The task was to find the pressure that brought the mean nearest-neighbour distance of MoSnSeS3 (P3m1) to 2.5277 Å, within 0.0020 Å. Each run was an rVV10 calculation done in VASP. We restricted ourselves to 0, 1.5, 3 and 6 GPa, because no calculations could be carried out at any other setting.

The first run, at 0 GPa, gave 2.5615 Å. We were too high at this stage. Since pressure usually brings the atoms closer together, we moved to 1.5 GPa, on the side that should correct this. That run gave 2.5522 Å. Using a linear estimate from the last two runs, we expected the target at about 5.5 GPa. The run at 6 GPa, the nearest available setting, gave 2.5285 Å. That result fell within the tolerance of the target, and we ended the search after three runs.

The table below lists all the runs described above, in the order in which they were made.

<table>
<tr><th>pressure (GPa)</th><th>mean nearest-neighbour distance (Å)</th></tr>
<tr><td>0</td><td>2.5615</td></tr>
<tr><td>1.5</td><td>2.5522</td></tr>
<tr><td>6</td><td>2.5285</td></tr>
</table>